The aim is to find the biaxial strain in the (010) plane at which NiGe (Pnma) has a volume per atom of 13.36 Å³ to within 0.01 Å³. Each run is an r2SCAN calculation in the unnamed code. Calculations are available only at -0.8, 0, +0.8 and +1.6 %.

The first run, at 0 %, gives 13.29 Å³. The search moves to +1.6 %, because the value is too low and stretching a crystal usually gives it more volume. The result there is 13.43 Å³. A straight line through the last two runs reaches the target at about +0.80 %. The nearest available setting is +0.8 %, which gives 13.36 Å³. This meets the target within the tolerance, which ends the search.

The table gives every run in the order of execution.

```
strain (%),volume per atom (Å³)
0,13.29
1.6,13.43
0.8,13.36
```